## The formation energy of crystals of 5 elements: looking for a match

We search 11 crystals of 5 elements for a formation energy of -0.58 eV/atom, allowing 0.08 eV/atom either way. One candidate at a time, the formation energy is calculated with PBEsol in Quantum ESPRESSO 7.5. For each candidate, the volume per atom is already known from earlier calculations. The values are collected in the following table.

```
candidate      structure  volume per atom (Å³)
YInMoGeS8          I-4m2                  23.8
HfWSi4Sn2O16       P-4m2                  10.8
Mg2Zn2SiSnO8        Imm2                  10.6
NbInSiGeO8         I-4m2                  11.0
Ti2NbVPdSi3         Pmmm                  14.1
LiFeNi3AgO8          R3m                   9.9
MgZnAl3GaO8          R3m                   9.7
In4Cu2AsPSe4        C222                  24.9
ScAlGaInS6            R3                  19.3
MnFeCo6Ni6Pt2      I-42m                  11.2
Y2Nb2SeSN4         P-6m2                  14.9
```

When choosing among crystals of 5 elements, it helps that a larger volume per atom has mostly gone with a higher formation energy in earlier results for such crystals. We let this guide the search. We begin with In4Cu2AsPSe4, which gives -0.33 eV/atom. Too high. The next candidate should have a smaller volume per atom, so we pick YInMoGeS8, with 23.8 Å³, and get -0.59 eV/atom. With that, this crystal meets the target of -0.58 eV/atom, and no further candidates need checking.